The question is at which strain along [100] under uniaxial stress the volume per atom of Ni8W (I4/mmm) reaches 11.30 Å³, within 0.01 Å³. Calculations with MEAM in LAMMPS 22 Jul 2025 answer it. No runs can be made at settings other than -2.4, -1.2, 0, +1.2 and +2.4 %.

The first setting is 0 %. It yields 11.34 Å³. The current value is too high. It is known that stretching a crystal usually gives it more volume. The next setting is chosen on that basis. The run uses −1.2 %. It gives 11.29 Å³. The tolerance is met. The search concludes with two runs in total.